The task is to find, among 12 crystals of space group R-3m, a crystal whose effective electron mass is 0.14 mₑ within 0.02 mₑ. Calculations with PBE in CP2K 2026.2 treat one candidate after another. The table lists the minimum direct gap of every candidate, taken from earlier calculations.

```
candidate,minimum direct gap (eV)
MgCN2,4.574
NaLaO2,4.076
NaAsSe2,1.240
PtPbCl6,1.492
KLi6BiO6,1.364
Si5PbN8,1.290
NaLi6BiO6,1.271
Sc4GaN5,1.358
Li4PCl,0.756
SrZr2Nb2Pb2O12,2.090
HfSi5N8,1.901
LiYF4,6.868
```

For crystals of space group R-3m, previous calculations show a trend: the minimum direct gap and the effective electron mass mostly rise together. A larger minimum direct gap therefore suggests a larger effective electron mass. Starting with KLi6BiO6, we obtain an effective electron mass of 0.49 mₑ. To lower the result, we choose NaAsSe2, whose minimum direct gap of 1.240 eV is smaller. The calculation gives 0.14 mₑ. This crystal is therefore the one sought, and the search ends after two runs.